Control of the density of WMo (Cmme) by the biaxial strain in the (001) plane

Which biaxial strain in the (001) plane gives WMo (Cmme) a density of 15.00 g/cm³, within 0.03 g/cm³? Runs with LDA in SIESTA settle the question. Calculations are available only at the following settings: -1.6, -0.8, 0, +0.8 and +1.6 %.

The run at 0 % comes first and gives 15.15 g/cm³.

The value so far is too high. Since stretching a crystal usually lowers its density, the next run uses +1.6 %, which gives 14.90 g/cm³.

By a linear estimate, the target lies at about +0.96 %. The next run uses the nearest available setting, +0.8 %, and gives 15.02 g/cm³.

The target of 15.00 g/cm³ is thus met within the tolerance, and the search stops here.